Which pressure gives Ti3Nb2V2N7 (R3m) the density we want?

For Ti3Nb2V2N7 (R3m), the aim is a density of 6.728 g/cm³, within 0.020 g/cm³. The question is what pressure gets there, and r2SCAN calculations in VASP answer it. Here the choice is restricted: a run can be set up at 0, 5, 10 and 20 GPa, but nowhere else.

The first run, at 0 GPa, gives 6.526 g/cm³. It is well established that pressure raises the density. Given that the current value is too low, 5 GPa is the natural next choice, and it yields 6.628 g/cm³. A straight line through the last two runs reaches the target at about 9.9 GPa. The nearest available setting is 10 GPa, which gives 6.725 g/cm³. That meets the target within the tolerance, so no further runs are needed.